# Using the biaxial strain in the (001) plane to reach a given in-plane stress for In6As4PN (Pmm2)

At what biaxial strain in the (001) plane does the in-plane stress of In6As4PN (Pmm2) reach -1.0 GPa, to within 0.2 GPa? We answer this with calculations using PET-OMat-S in UPET 0.3.1. The set of available settings is limited to -2.4, -1.2, +1.2 and +2.4 %.

Starting at +1.2 %, we obtain 0.9 GPa.

The current value is too high, and more stretching needs more tensile stress. This points towards -1.2 %, where the result is -0.9 GPa. That is within the tolerance, so the search finishes after two runs.